For MoB (I4_1/amd), the strain along [001] under uniaxial stress is sought at which the density comes to 8.765 g/cm³ (within 0.007 g/cm³). Calculations with HSEsol in the unnamed code were used for this. Only a fixed set of settings can be used for the runs, namely 0, +1, +2 and +3 %.

Starting at 0 %, the result is 8.861 g/cm³.

The value so far is too high. Since stretching a crystal usually lowers its density, the next run uses +1 %, which gives 8.816 g/cm³.

The linear estimate based on the last two points is about +2.1 %. Since +2 % is the nearest setting that can be used, it was run next and yields 8.769 g/cm³.

This falls within the tolerance, so the search is complete after three runs.